# Finding a suitable maximum zone-centre phonon frequency without LO shift among crystals that contain silicon

The aim is to find, among 10 crystals that contain silicon, a crystal with a maximum zone-centre phonon frequency without LO shift of 847.9 cm⁻¹, allowing 30.0 cm⁻¹. Calculations with MACE-MPA-0+D3(BJ) in MACE are done for one candidate after another.

The table below lists the mean atomic mass of each candidate, which is already known.

| candidate | structure | mean atomic mass (u) |
|---|---|---|
| YNbSi2O8 | I-4m2 | 30.5 |
| Li2HgSiTe4 | I-42m | 94.1 |
| Na2ZnSiO4 | C222_1 | 25.4 |
| Si4SnC5 | I-4m2 | 29.1 |
| ScNbSi2O8 | I-4m2 | 26.8 |
| SiSn4Se10 | P-3m1 | 86.2 |
| LaNbSi2O8 | I-4m2 | 34.7 |
| Si2SnPbO8 | Imm2 | 42.5 |
| ZnSiO3 | Amm2 | 28.3 |
| SiGe5N8 | R-3m | 35.9 |

Within crystals that contain silicon, earlier results link a higher mean atomic mass to a lower maximum zone-centre phonon frequency without LO shift in most cases, which offers a guide for the search.

1. For YNbSi2O8, the first candidate, the calculated maximum zone-centre phonon frequency without LO shift is 1013.9 cm⁻¹.
2. Being above the target, this result leads us to SiGe5N8, which has a higher mean atomic mass of 35.9 u. The calculation returns 836.3 cm⁻¹.

This crystal is therefore the one being looked for, and the search stops.